The aim is to find, by calculation with rev-vdW-DF2 in VASP, the biaxial strain in the (0001) plane for which the volume per atom of Mo2Te3S (P-3m1) equals 23.04 Å³ within 0.04 Å³. Calculations are available at -2.25, -1.5, -0.75 and 0 % and at no other settings.

The first run, at 0 %, gives 23.31 Å³. It is known that stretching a crystal usually gives it more volume. Given a value that is too high, the search turns to -1.5 %, where the result is 22.77 Å³. A linear estimate from the last two results puts the target near -0.75 %. The closest setting that can be used is -0.75 %, where the result is 23.04 Å³. This lies within the tolerance of the target, and the search ends after three runs.